The question here is which of 11 films with (001) faces that contain oxygen has an electron affinity of 4.270 eV, within 0.080 eV. The electron affinity is calculated for one candidate at a time with LDA in CP2K 2026.2. Structural relaxation had already been done with PBE, and the calculations use those structures.

Listed in the following table is the band gap of each candidate, as obtained in earlier calculations.

```
candidate,crystal structure,film,band gap (eV)
TiO2(001),C2/m,19.0 Å,2.37
ZrO2(001),I4_1/amd,5.4 Å,3.34
Al2O3(001),C2/m,11.0 Å,2.58
MgSiO3(001),C2/m,22.2 Å,2.43
ScGaO3(001),C2/m,11.7 Å,2.31
MgTi2O5(001),Cmcm,5.1 Å,2.60
PbSeO3(001),P2_1/m,6.4 Å,3.57
NaVO3(001),C2/c,8.4 Å,2.83
Mg2ZnO3(001),Immm,18.2 Å,1.28
KIO4(001),I4_1/a,13.0 Å,2.55
ZrTiO4(001),P2/c,10.3 Å,2.19
```

As earlier results for films with (001) faces that contain oxygen show, those with a larger band gap tend to have a smaller electron affinity, which serves as a guide in choosing candidates.

1. With ZrO2(001) as the first candidate, the result is 2.884 eV.
2. Too low a result points to a smaller band gap, and TiO2(001), at 2.37 eV, is calculated next, yielding 4.912 eV.
3. The last two results, joined by a straight line, point to a band gap of about 2.68 eV. With 2.60 eV, MgTi2O5(001) comes closest of the remaining candidates. Its result is 3.720 eV.
4. From a straight line through the last two points, a band gap of about 2.49 eV should meet the target. The nearest candidate left is KIO4(001), at 2.55 eV, giving 5.327 eV.
5. The result is too high, so the next candidate should have a larger band gap: Al2O3(001), at 2.58 eV, which gives 4.293 eV.

Here the tolerance is met, and this crystal is the one that was looked for.